## Crystals of space group Pm: search for a crystal with the required maximum zone-centre phonon frequency without LO shift

Calculations with MACE-MPA-0+D3(BJ) in MACE 0.3.16 were run one candidate at a time to find which of 13 crystals of space group Pm gives a maximum zone-centre phonon frequency without LO shift of 552 cm⁻¹ within 20 cm⁻¹.

From earlier calculations, the mean nearest-neighbour distance was available for every candidate:

| candidate | mean nearest-neighbour distance (Å) |
|---|---|
| Zr3Si3N8 | 1.823 |
| Mg2CdSn5O8 | 2.107 |
| BiSb3Te6 | 3.036 |
| ZrTi2Pb3O9 | 2.033 |
| MgCdSn2O4 | 2.090 |
| ZnCd2SnO4 | 2.070 |
| HfPtSe2S2 | 2.478 |
| ZnAl6SiN8 | 1.847 |
| Hf3Si3N8 | 1.811 |
| ZnIn6SiN8 | 2.032 |
| Ga2In2As3N | 2.290 |
| Al4Ga2As3P3 | 2.380 |
| ZnGa6SiN8 | 1.887 |

For crystals of space group Pm, earlier results indicated that the maximum zone-centre phonon frequency without LO shift was mostly lower where the mean nearest-neighbour distance was larger. The search made use of this.

A first calculation for ZnAl6SiN8 returned 928 cm⁻¹. With the result too high, the search moved to a larger mean nearest-neighbour distance: Al4Ga2As3P3 (2.380 Å), which gave 424 cm⁻¹. By linear estimate, the target corresponded to a mean nearest-neighbour distance of about 2.245 Å. Ga2In2As3N was the closest remaining match at 2.290 Å and gave 471 cm⁻¹. A linear estimate from the last two results placed the target near a mean nearest-neighbour distance of 2.135 Å. The closest remaining candidate, Mg2CdSn5O8 at 2.107 Å, returned 570 cm⁻¹. The requirement was met, and no further crystals were examined.